### Adjusting biaxial strain in the (0001) plane to reach a chosen volume per atom in AlGaIn6N8 (P3m1)

Aim of this series: the biaxial strain in the (0001) plane giving AlGaIn6N8 (P3m1) a volume per atom of 14.825 Å³ within 0.060 Å³, found from runs with MACE-MPA-0 in MACE. Only the settings -1.5, 0, +1.5 and +3 % were available for runs.

A first calculation at 0 % gave 14.716 Å³. So far the result was too low. It is known that stretching a crystal usually gives it more volume. On that basis +3 % was chosen next. It gave 15.311 Å³. Target bracketed by 0 % and +3 %. Next run at +1.5 %, in between: 15.016 Å³. No setting met the target of 14.825 Å³. The neighbouring settings 0 % and +1.5 % bracketed it, but neither result was within the tolerance. The closest was 0 %, with 14.716 Å³. A straight line between the two results reached the target at about +0.5 %.

The runs were as follows, in the order they were done.

| strain (%) | volume per atom (Å³) |
|---|---|
| 0 | 14.716 |
| 3 | 15.311 |
| 1.5 | 15.016 |